The effective electron mass is to be 1.3 mₑ, within 0.1 mₑ, for one of 14 crystals of four elements. Candidates are calculated singly with revTPSS, using VASP. The geometries used here come from relaxations with PBE. From earlier calculations, the band gaps of the candidates are as follows.

```
candidate	structure	band gap (eV)
NaBiI2F2	P4mm	1.6
Al2Cd3SnO8	Cm	0.7
Mg2SiSnN4	C2	2.0
Al2GaInSb4	P1	0.4
TaAlSi2O8	I-4m2	3.9
Mg2ZnGeO4	P2/m	1.6
SiGe2Sn3N8	Pm	0.9
Si2GeSnO8	Pm	2.2
YSc3InN5	R3m	0.5
Sc2SiGeO7	Cm	4.6
Ba3Zr2HfO9	P-3m1	3.3
Sc2Sb2Te3Se3	Pm	0.4
Zr6HfGeO16	C2	4.2
MnSiCO	Cm	1.3
```

We are guided by earlier results for crystals of four elements: where the band gap is larger, the effective electron mass is mostly larger as well. First, Sc2SiGeO7: 2.3 mₑ. The value is too high. Moving to a smaller band gap, Si2GeSnO8 (2.2 eV) gives 0.3 mₑ. From the last two results, a straight line places the target at about 3.4 eV in band gap. We take Ba3Zr2HfO9 (3.3 eV) and obtain 0.5 mₑ. The value is too low. Moving to a larger band gap, Zr6HfGeO16 (4.2 eV) gives 1.6 mₑ. Linearly, the target corresponds to a band gap of about 4.0 eV. Among the remaining crystals, TaAlSi2O8, with 3.9 eV, is nearest. It gives 1.3 mₑ. That matches the target within the tolerance, and the search is complete after five runs.